## Screening crystals that contain aluminium by band gap

We have 11 crystals that contain aluminium and want the one whose band gap is 1.070 eV, give or take 0.100 eV. Using PW91 in SIESTA 5.4.2, we compute the band gap candidate by candidate. The structures used here had already been relaxed with PBE.

We start from the known mean atomic mass of each candidate:

| candidate | structure | mean atomic mass (u) |
|---|---|---|
| Al5In2BN8 | P3m1 | 30.46 |
| Al3NiRu | I4mm | 48.14 |
| MnAl | CsCl type | 40.96 |
| Sc2AlGaS6 | R3 | 37.90 |
| LaAlO3 | I4/mcm | 42.78 |
| Al5Ga2BN8 | P3m1 | 24.83 |
| Zn3AlPt3Sn | Amm2 | 115.88 |
| GaAlN2 | P3m1 | 31.18 |
| Al4Co | R-3m | 33.37 |
| AlAsO3 | R3m | 29.98 |
| Sc3AlGaN5 | Imm2 | 30.16 |

The choice is guided by earlier results for crystals that contain aluminium, in which those with a higher mean atomic mass mostly have a smaller band gap. The first candidate, Al4Co, comes out at 0.000 eV. That is too low, so next we take a crystal with a lower mean atomic mass: AlAsO3, whose mean atomic mass is 29.98 u. It gives 3.726 eV. That is too high, so next we take a crystal with a higher mean atomic mass: Al5In2BN8, whose mean atomic mass is 30.46 u. It gives 1.028 eV. This crystal meets the target, and we stop after three runs.